The question is at which pressure the lattice parameter b of Li2BiSbS4 (Pmma) reaches 5.289 Å, within 0.001 Å. We answer it with LDA calculations in SIESTA. For this question, only the settings 0, 0.5, 1 and 1.5 GPa are open to us in the runs.

The first run, at 0.5 GPa, gives 5.310 Å. Known from physics: pressure usually shortens the lattice parameters. With the current value too high, the search moves to 1 GPa and obtains 5.300 Å. The last two runs, joined by a straight line, point to roughly 1.55 GPa. At 1.5 GPa, the nearest setting available, the result is 5.290 Å. With this, the target of 5.289 Å is met within the tolerance, and the search stops.